Which biaxial strain in its plane brings the net spin moment per atom of NiO (single layer) to 0.566 μB, within 0.007 μB? Calculations with LDA, done in PySCF, settle this. The crystal structures were relaxed beforehand with PBEsol, a different method. Only the settings -1.5, -0.75, 0, +0.75 and +1.5 % can be computed.

The search starts at -0.75 %. The result is 0.486 μB. Too low. With one run, the way to go is unclear. The second run, at +0.75 %, gives 0.540 μB. The last two runs define a straight line. It meets the target near +1.47 %. The closest setting is +1.5 %, which gives 0.563 μB. This is within the tolerance. The search ends.